I looked for a crystal among 13 crystals of space group R-3c that contain oxygen with a formation energy of −3.631 eV/atom, give or take 0.090 eV/atom. Each candidate was calculated in turn with SevenNet-l3i5+D3(BJ) in SevenNet.

I collected the mean nearest-neighbour distance of the candidates from earlier calculations in this table:

```
candidate	mean nearest-neighbour distance (Å)
LiAsO3	1.759
Ca4PdO6	2.168
LuScO3	2.016
In2O3	2.144
LiBiO3	1.947
KBe2BO3F2	1.600
TaCuO3	1.984
TaAgO3	2.086
Y2O3	2.240
LiPO3	1.619
CdGeO3	1.987
LuYO3	2.175
LaAlO3	2.023
```

For crystals of space group R-3c that contain oxygen, earlier results point to a pattern: a larger mean nearest-neighbour distance usually comes with a lower formation energy. That is what I went by here. For Ca4PdO6, the first one I calculated, the formation energy is −2.406 eV/atom. Above the target, so I went to a larger mean nearest-neighbour distance. Y2O3 (2.240 Å) gives −3.592 eV/atom. This is the crystal I was looking for, so the search ends here.